**Which biaxial strain in the (0001) plane gives the target minimum direct gap in Si5Ge (P3m1)**

For Si5Ge (P3m1), the minimum direct gap is to be brought to 0.538 eV within 0.030 eV by choosing the biaxial strain in the (0001) plane. Runs use PBE in VASP 6.6.1. The choice is restricted to -2, -1, 0, +1 and +2 %.

Starting at 0 %, the value comes out at 0.710 eV.

Too high. The direction is not yet known, so a second run is made at +2 %. It gives 0.384 eV.

A straight line through the two latest points meets the target at roughly +1.1 %. Next is +1 %, the nearest available, giving 0.546 eV.

This is close enough, and the search ends.